## Searching crystals of space group I4_1md for a wanted density

Goal: a density of 10.27 g/cm³, within 0.30 g/cm³. Candidates: 12 crystals of space group I4_1md. Method: PBEsol in VASP 6.6.1, one candidate per run. Known in advance: the mean atomic mass of each candidate. Here it is:

| candidate | mean atomic mass (u) |
|---|---|
| LiVCl4 | 33.3 |
| LiVF4 | 22.3 |
| BaSrS3 | 64.2 |
| Ga2Se3 | 75.3 |
| LiVBr4 | 62.9 |
| LaAgSeO | 85.4 |
| HfTiO4 | 48.4 |
| Bi2Te3 | 160.2 |
| LaIrP | 120.7 |
| LaNiSi | 75.2 |
| CaCuAs | 59.5 |
| LaIrGe | 134.6 |

Among crystals of space group I4_1md, earlier results link mean atomic mass and density: those with a higher mean atomic mass mostly have a higher density. This helps us pick.

We start with CaCuAs. The result is 5.01 g/cm³.

Too low. We move to a higher mean atomic mass and pick LaIrGe, whose mean atomic mass is 134.6 u. This gives 10.11 g/cm³.

The result is within the tolerance of the target. We have found the crystal.